This study searches for the pressure that brings the elastic constant C12 of CsAu (CsCl type) to 27.3 GPa, to within 1.0 GPa, using PBEsol calculations in Quantum ESPRESSO 7.5. Only the settings 0, 1.5, 3 and 4.5 GPa were available for the runs.

We start at 0 GPa, where the calculation yields 11.7 GPa. The opening run sat at one end of the available settings, and the value it produced was too low. The remaining candidates all lie on one side, so 3 GPa comes next. Its result is 27.5 GPa. The result lies within the tolerance, and the search is complete after two runs.